### The density as a criterion for choosing among crystals of space group Cm

Which of 11 crystals of space group Cm has a density of 4.863 g/cm³, within 0.200 g/cm³? The density is calculated for one candidate at a time with PBEsol in VASP. For each candidate, the mean atomic mass is known in advance, as listed below.

```
candidate      mean atomic mass (u)
CrFeOs2Sb6As2                114.06
Mg3In2GeO8                    35.94
TaNb2Al7Cu                    56.29
Zr3Hf5S4                     107.86
Zr3Ti3C2N4                    41.44
AlIn2BP4                      48.92
GaIn2As3                      87.35
AlIn4Sb2P3                    82.27
NaLi3Ge8N12                   33.04
GePb4C                       152.24
AlGa4Sb4As                    86.78
```

Earlier work on crystals of space group Cm shows a common tendency. Those with the higher mean atomic mass mostly also have the higher density. The next candidate is chosen with this in mind.

We begin with TaNb2Al7Cu, which gives 6.000 g/cm³.

The result exceeds the target. We therefore turn to Mg3In2GeO8, whose mean atomic mass of 35.94 u is lower. Its value is 5.085 g/cm³.

This is too high, so a crystal with a lower mean atomic mass comes next. It is NaLi3Ge8N12, with a mean atomic mass of 33.04 u, and it gives 4.803 g/cm³.

The result falls within the tolerance around the target. This crystal is therefore the one looked for, found after three runs.